**Finding a crystal with a given band gap among crystals that contain germanium**

In this example we search 12 crystals that contain germanium for a band gap of 0.8 eV, allowing 0.1 eV, and we calculate the band gap of one candidate at a time with PBE in VASP. Before these calculations were made, the crystal structures had been relaxed with a different method, r2SCAN. The mean atomic mass of each candidate is known beforehand and is listed below.

\begin{tabular}{lr}
\hline
candidate & mean atomic mass (u) \\
\hline
Si4GeC (C222\_1) & 32.83 \\
Si3GeO8 (P3) & 23.74 \\
SiGe5 (I-4m2) & 65.21 \\
ZrHfTiGeO8 (I-4) & 43.18 \\
ZrTi3Si2Ge2 (Pm) & 54.53 \\
SiGe (P3m1) & 50.36 \\
CdGeAs2 (I-42d) & 83.72 \\
Si15Ge (Amm2) & 30.87 \\
Si3GeSeN4O (P1) & 30.79 \\
SiGeSn2O8 (P2/m) & 38.84 \\
GeO2 (Pbcn) & 34.88 \\
In2Ge3O6 (I4/mmm) & 49.41 \\
\hline
\end{tabular}

Among crystals that contain germanium, a higher mean atomic mass has mostly gone together with a smaller band gap in earlier results. We use this trend to decide which candidate to try next.

We start with Si3GeSeN4O, whose band gap comes out as 3.7 eV. As the last result is too high, we pick SiGe5, whose mean atomic mass of 65.21 u is higher, and find 0.4 eV. By a linear estimate from the last two results, the target should lie at a mean atomic mass of about 61.04 u. The candidate left that comes nearest is ZrTi3Si2Ge2, with 54.53 u, and its result is 0.0 eV. The rule of thumb fails for ZrTi3Si2Ge2, whose result lies further from the target, and this reminds us that the mean atomic mass is not the only influence. We carry on with the search. As the last result is too low, we pick ZrHfTiGeO8, whose mean atomic mass of 43.18 u is lower, and find 2.2 eV. If we draw a straight line through the last two results, the target falls at a mean atomic mass of roughly 50.40 u. The closest remaining candidate is SiGe, at 50.36 u, which yields 0.5 eV. The straight line through the two most recent results reaches the target at a mean atomic mass of about 49.09 u. Choosing the nearest remaining crystal, In2Ge3O6 with 49.41 u, we find 0.8 eV. This crystal thus meets the target of 0.8 eV within the tolerance, and the search is complete after six runs.